Among 11 crystals of space group Pnma that contain sulfur, we look for a band gap of 0.59 eV, to within 0.05 eV, running LDA in GPAW for one candidate after another. Geometries come from an earlier relaxation with PBE+D3(BJ).

Already known for every candidate is its mean atomic mass, given here.

```
candidate	mean atomic mass (u)
Bi2S3	102.8
CuSbS2	62.4
BiSCl	92.2
SbSI	93.6
BiSBr	107.0
SbSBr	77.9
AsSI	78.0
CuPS2	39.7
YCuS2	54.1
CuBiS2	84.2
BiSI	122.6
```

For crystals of space group Pnma that contain sulfur, a higher mean atomic mass has mostly gone with a larger band gap in earlier results. The choice is guided by that. Starting with CuPS2 gives 0.21 eV. Too low. Turning to a higher mean atomic mass, the next candidate is CuSbS2 (62.4 u), which gives 0.61 eV. CuSbS2 meets the target of 0.59 eV with 0.61 eV, after two runs.